Here is our question. At which biaxial strain in the (100) plane does the volume per atom of SiO2 (C222_1) reach 15.1 Å³, within 0.1 Å³? We answer it with PBEsol calculations in VASP. Only the following settings can be chosen for a run: -2.4, -1.6, -0.8 and 0 %.

First we try 0 %. We obtain 15.4 Å³.

The current value is too high. Here the physics helps, since stretching a crystal usually gives it more volume. The next setting is therefore −0.8 %. It gives 15.1 Å³. This value lies within the tolerance. The search ends after two runs.